The question: at which share of Ti replaced by Zr does the bulk modulus of TiNiGe (half-Heusler) reach 153.85 GPa, within 0.50 GPa? Calculations with MACE-MPA-0+D3(BJ) in MACE answer it. Runs are available only at 0, 25, 50, 75 and 100 %.

First run: at 0 %, the result is 149.07 GPa. The search starts at the edge of the range of settings. That first value is already too low. So every remaining candidate lies on one side. Next comes 50 %. The result is 155.23 GPa. Between 0 % and 50 % the value crosses the target. So we choose 25 % next, which gives 154.07 GPa. This meets the target within the tolerance. The search took three runs. Interpolation gives about 23.9 % as the setting for exactly 153.85 GPa.